Adjusting pressure to reach a target volume per atom in AlBN2 (P-6m2)

For AlBN2 (P-6m2), the question is which pressure gives a volume per atom of 11.2 Å³, with a tolerance of 0.1 Å³. The runs use PBE+D3(BJ) in Quantum ESPRESSO 7.5. Calculations are available only at 0, 1.5, 3 and 4.5 GPa.

The calculation at 0 GPa, the first in the series, gives 12.2 Å³.

The value found up to this point is too high. Pressure lowers the volume per atom, so the search moves to 1.5 GPa, where the result is 11.6 Å³.

On a straight line through the last two runs, the target falls at roughly 2.5 GPa. The next run is therefore at 3 GPa, which gives 11.2 Å³.

Since the value is now within the tolerance, no further runs are needed. The search took three runs in all.